## Locating a desired elastic constant C13 among crystals of three elements

The question here is which of 12 crystals of three elements has an elastic constant C13 of 46.0 GPa, within 7.0 GPa. I calculated the elastic constant C13 for one candidate at a time with MACE-MPA-0 in MACE.

For each candidate, the volume per atom was already available from earlier calculations. These values are as follows.

```
candidate,structure,volume per atom (Å³)
AlNi6Sn2,P-62m,13.48
Mn5CuSe6,R-3,19.66
NbWSi4,P4/mmm,14.04
Ga5P4N,R3m,19.01
Ta5SiC6,P31m,12.59
MgGeO3,R32,10.02
Mn6PdIr,P-6m2,12.50
VMo3N4,P6_3/mmc,9.70
CoAuPb4,I422,24.37
Ir4Si3Ge,R3,13.55
Zn5Cd2Ni5,P-3m1,14.61
Zr2GeO6,P-3m1,10.74
```

Earlier results show a tendency among crystals of three elements: a larger volume per atom mostly goes with a lower elastic constant C13. This served as a guide for the choice. A first calculation for Ta5SiC6 gave 132.7 GPa. With the result too high, a larger volume per atom was called for, and Ga5P4N (19.01 Å³) came next, giving 47.9 GPa. That places the crystal within the tolerance, and the search among the candidates ended there.